**Locating a target entropy at 298 K among crystals of two elements**

Which of 15 crystals of two elements has an entropy at 298 K of 19.87 J/(K·mol of atoms), within 1.00 J/(K·mol of atoms)? The entropy at 298 K is calculated with PET-OMAD-S in UPET 0.3.1 for one candidate at a time.

The search can draw on the mean atomic mass of each candidate, already known and given in the table below.

| candidate | mean atomic mass (u) |
|---|---|
| NbN (WC type) | 53 |
| HfCd (P4/nmm) | 145 |
| Li3As (P6_3/mmc) | 24 |
| CuIr3 (Cu3Au type) | 160 |
| V3Sn (Pm-3n) | 68 |
| Ge2Sn (I4_1/amd) | 88 |
| BeS (wurtzite) | 21 |
| InN (zinc blende) | 64 |
| RuAs2 (Pnnm) | 84 |
| VPt (Pmma) | 123 |
| LaSi (Pnma) | 83 |
| ScN (P6_3/mmc) | 29 |
| SiGe5 (I-4m2) | 65 |
| GaSb (zinc blende) | 96 |
| MoSi2 (I4/mmm) | 51 |

Earlier results for crystals of two elements show that those with a higher mean atomic mass mostly have a higher entropy at 298 K. This relation guides the choice among the candidates. The search starts with RuAs2, which gives 28.17 J/(K·mol of atoms). This is too high, so a crystal with a lower mean atomic mass comes next: MoSi2, with a mean atomic mass of 51 u. It gives 20.19 J/(K·mol of atoms). The result agrees with 19.87 J/(K·mol of atoms) within the tolerance, which identifies this crystal as the one sought.